Among 11 crystals of space group I-4m2, the one with a minimum optical phonon frequency of 124.22 cm⁻¹, within 2.00 cm⁻¹, is sought. The minimum optical phonon frequency is calculated for one candidate at a time, with PET-OMat-S+D3(BJ) in UPET. The mean atomic mass is already known for each candidate. It is listed below.

| candidate | mean atomic mass (u) |
|---|---|
| Mg5TeSe4 | 57 |
| Zn3TeSe2 | 80 |
| In2BAs2P | 70 |
| AlIn2As2P | 73 |
| ZnHg2Se3 | 117 |
| AlGa2SbAs2 | 73 |
| GaIn2As2P | 80 |
| CdHg4Te5 | 155 |
| Al2InAs2P | 58 |
| NbGaO4 | 38 |
| Cs5SrCaP3 | 89 |

Earlier results are available for crystals of space group I-4m2. They show that those with a higher mean atomic mass mostly have a lower minimum optical phonon frequency, and the candidates are chosen accordingly.

1. For CdHg4Te5, taken first, a minimum optical phonon frequency of 20.87 cm⁻¹ is found.
2. The result is too low. A lower mean atomic mass is therefore sought. NbGaO4 is chosen (38 u), and it gives 124.66 cm⁻¹.

A value of 124.66 cm⁻¹ is found for NbGaO4. This meets 124.22 cm⁻¹. All together, two runs were needed.